Screening crystals that contain antimony for a set band gap

This search runs through 15 crystals that contain antimony, one PBE0 calculation in VASP 6.6.1 at a time, until a band gap of 1.635 eV, within 0.040 eV, turns up. The atomic positions and cell shapes are relaxed beforehand with PBEsol. The search can draw on the mean atomic mass, known for all candidates and listed below.

| candidate | mean atomic mass (u) |
|---|---|
| Al6Sb2AsP3 (C2) | 47.8 |
| Al6SbAsP4 (Cm) | 40.2 |
| Li6SbAs (Amm2) | 29.8 |
| AlGa7Sb2P6 (Pm) | 59.0 |
| Al3Ga2In2Sb7 (I-4m2) | 93.0 |
| Ga5Sb2As3 (Cm) | 81.7 |
| Al4SbAs3 (P3m1) | 56.8 |
| TaSbO4 (Cmmm) | 61.1 |
| Cs2CuSbF6 (P4/mmm) | 56.5 |
| Ga3SbAs2 (Imm2) | 80.1 |
| Al3In2SbAs4 (R3m) | 73.2 |
| Al3Ga2SbAs4 (R3m) | 64.2 |
| BaNaCeSbO6 (F-43m) | 51.8 |
| GaInSb2 (P3m1) | 107.0 |
| Al5InSb6 (P3m1) | 81.7 |

Earlier results for crystals that contain antimony show that those with a higher mean atomic mass mostly have a smaller band gap. This trend guides the choice of candidates.

For BaNaCeSbO6, the first candidate, the calculation returns 4.774 eV. Too high. We turn to GaInSb2, whose mean atomic mass is higher at 107.0 u, and obtain 0.694 eV. A straight line through the last two results puts the target at a mean atomic mass of about 94.3 u. Of the remaining candidates, Al3Ga2In2Sb7 comes nearest with 93.0 u, and it gives 1.645 eV. This crystal fits the target, and the search finishes after three runs.